Calculations with UPET 0.3.1 at the PET-MAD-S 1.6 level were carried out candidate by candidate to find which of 11 crystals that contain niobium has a shear modulus of 25.76 GPa within 3.00 GPa.

From earlier calculations, the formation energy is available for all candidates. These values are listed below.

```
candidate          formation energy (eV/atom)
Hf2Nb2C3N (R3m)                         −1.11
Nb4AsN3 (C2)                            −0.81
TaNbMoSi6 (P2)                          −0.46
TaNb3Ru4 (Cmmm)                         −0.35
TaNbMo3 (Cm)                            −0.10
Nb2CuAg (P4mm)                           0.16
Hf2Ti3NbN6 (C2/m)                       −1.82
TaNbC2 (Pm)                             −0.72
TaNbP4 (Cm)                             −0.76
NbMo3 (R-3m)                            −0.04
ZrNbN2 (P4/mmm)                         −1.52
```

Among crystals that contain niobium, a higher formation energy has mostly gone with a lower shear modulus in earlier results, and the choice of candidates is guided by this.

The first candidate is NbMo3, with a calculated shear modulus of 83.35 GPa. The value lies above the target, and the next candidate, Nb2CuAg, has a higher formation energy of 0.16 eV/atom. It yields 27.25 GPa. This crystal is therefore the one that was looked for, and the search ends after two runs.